This search looks for the biaxial strain in the (100) plane that brings the density of NbP (I4_1md) to 6.397 g/cm³, within 0.006 g/cm³, using PET-MAD-S 1.6 in UPET 0.3.1. The settings open to us are limited to 0, +0.5, +1 and +1.5 %.

Run one is at 0 % and gives 6.434 g/cm³. Current result too high, and stretching a crystal usually lowers its density, so the search moves to +1 %. Result: 6.358 g/cm³. The last two runs give a linear estimate of about +0.49 %. Nearest available: +0.5 %, with 6.396 g/cm³. Close enough to 6.397 g/cm³, and the search stops here.